The target is an effective hole mass of 0.494 mₑ, within 0.080 mₑ. There are 11 crystals of four elements to choose from. Each is calculated in turn with SCAN in GPAW. The crystal structures were relaxed beforehand with another method, PBE.

Earlier calculations give the minimum direct gap of each candidate. The table lists these values.

\begin{tabular}{lrr}
\hline
candidate & structure & minimum direct gap (eV) \\
\hline
AlGa2SbP2 & I-4m2 & 0.66 \\
Sc2GaInO6 & R3 & 3.59 \\
AlGa2AsP2 & P3m1 & 1.46 \\
BeCd3Se2S2 & P3m1 & 1.38 \\
Al3SbAsP & P3m1 & 0.97 \\
Mg2GeSnO6 & R3 & 2.96 \\
KAs4IO6 & P6/mmm & 3.24 \\
AgHgAsS3 & Cc & 1.49 \\
Li2NbBiO6 & R-3 & 1.83 \\
AlGaInN3 & Cm & 1.62 \\
Ba2ZrTiO6 & Fm-3m & 2.73 \\
\hline
\end{tabular}

For crystals of four elements, earlier results link the minimum direct gap and the effective hole mass. A larger minimum direct gap mostly means a larger effective hole mass. The choice of candidates follows this rule. The search begins with Sc2GaInO6. Its effective hole mass is 1.835 mₑ. Too high. A crystal with a smaller minimum direct gap is next. Li2NbBiO6 has 1.83 eV and gives 2.119 mₑ. The result for Li2NbBiO6 went the wrong way. The minimum direct gap is clearly not the only factor. The search goes on. Since the value is too high, we move to a smaller minimum direct gap. The candidate is AlGa2SbP2 (0.66 eV), which gives 0.170 mₑ. A straight line through the last two points suggests a minimum direct gap of about 0.85 eV. The candidate left that comes nearest is Al3SbAsP, with 0.97 eV. It gives 0.252 mₑ. A straight line through the last two results puts the target at a minimum direct gap of about 1.88 eV. Of the candidates left, AlGaInN3 comes nearest, with 1.62 eV. It gives 0.518 mₑ. The result is close enough to the target of 0.494 mₑ. This crystal is the answer, found after five runs.